The question is at which isotropic strain the width of the top valence band of CdS (wurtzite) reaches 1.60 eV, within 0.01 eV. We answer it with LDA calculations in the unnamed plane-wave code. Any run has to use one of 0, +0.6, +1.2, +1.8, +2.4 and +3 %. Settings in between are not available.

The first run, at 0 %, gives 1.87 eV. The first run used an end of the available range and gave a value above the target. Only settings on one side remain, so +1.2 % is run next. It gives 1.76 eV. The linear estimate from the last two runs is about +2.95 %. The nearest setting we can use is +3 %: 1.60 eV. This is close enough to 1.60 eV, within the tolerance. The search ends after three runs.